We have 11 crystals of four elements and want one whose longitudinal speed of sound is 5.9 km/s, give or take 0.1 km/s. We calculate the longitudinal speed of sound for one candidate after another with MACE-MPA-0 in MACE.

Earlier calculations tell us the mean nearest-neighbour distance of all the candidates. Let us write them down.

```
candidate           mean nearest-neighbour distance (Å)
InCoNi2Sb (P3m1)                                   2.49
ScGaCu2O4 (P-6m2)                                  1.91
Cs2NaCuO2 (C2/m)                                   2.23
BaZrAl4Si4 (P2/m)                                  2.57
Zr4Zn3SnO12 (Im-3)                                 2.12
InCuAgAu (Pmm2)                                    2.84
Sc3Ga2InN6 (R3)                                    2.03
Li4ZrPbO6 (C2)                                     2.11
Cs2TlMoF6 (Fm-3m)                                  2.44
AlGa2AsN2 (P3m1)                                   2.04
AlGaAg2O4 (P-6m2)                                  2.02
```

If we look at earlier results for crystals of four elements, a larger mean nearest-neighbour distance mostly comes with a lower longitudinal speed of sound. We choose the next candidate with that in mind. Our first calculation, for AlGa2AsN2, gives a longitudinal speed of sound of 5.5 km/s. That is too low, so we pick a crystal with a smaller mean nearest-neighbour distance: ScGaCu2O4, at 1.91 Å, which gives 6.1 km/s. A straight line through the last two results aims at a mean nearest-neighbour distance near 1.95 Å. So we run AlGaAg2O4, whose mean nearest-neighbour distance of 2.02 Å is the closest left, and get 5.9 km/s. This crystal meets 5.9 km/s, and we need to look no further.